## Picking from crystals of space group P-6m2 a crystal with the right effective electron mass

I looked for one of 12 crystals of space group P-6m2 with an effective electron mass of 0.203 mₑ within 0.030 mₑ, calculating the candidates one by one with PBEsol in GPAW. Here are the minimum direct gaps of the candidates, as known from previous calculations:

```
candidate  minimum direct gap (eV)
Y2CuAgO4                      2.48
K2Be2SbAs                     0.65
Mg3Te2Se                      1.07
KCdCClO3                      1.47
Mg4As2Te                      0.88
KSr2AsI2                      0.98
CuAgBi2O4                     1.27
Sc2BeP2Se                     1.17
SrCaO2                        3.29
RbSr2AsI2                     0.81
Mg4As2S                       0.64
Mg4As2Se                      0.65
```

Past results for crystals of space group P-6m2 show the minimum direct gap and effective electron mass rising together for the most part, with a larger minimum direct gap generally meaning a larger effective electron mass. That shaped the order of the search.

I started with Mg4As2Te, which came out at 0.116 mₑ. With the result too low, I turned to Sc2BeP2Se, which has a larger minimum direct gap (1.17 eV), and obtained 0.593 mₑ. Fitting a straight line to the last two results gives a minimum direct gap of 0.93 eV or so for the target. Among the rest, KSr2AsI2 is closest at 0.98 eV, and its value came to 0.221 mₑ. This crystal fits the target, so no further candidates needed checking.